**The strain along [010] under uniaxial stress needed for a target mean nearest-neighbour distance in Al5GaAs6 (Pmm2)**

This search looks for the strain along [010] under uniaxial stress at which the mean nearest-neighbour distance of Al5GaAs6 (Pmm2) hits 2.4254 Å to within 0.0004 Å, using GFN1-xTB as implemented in tblite. Calculations can be done at -1, 0, +1 and +2 %, and at no other setting.

A first calculation at 0 % yields 2.4209 Å. The current result is too low. It helps to recall that stretching a crystal usually moves its atoms apart. Following that, we moved to +2 %, with a result of 2.4253 Å. That meets the target of 2.4254 Å within the tolerance, so no further runs are needed.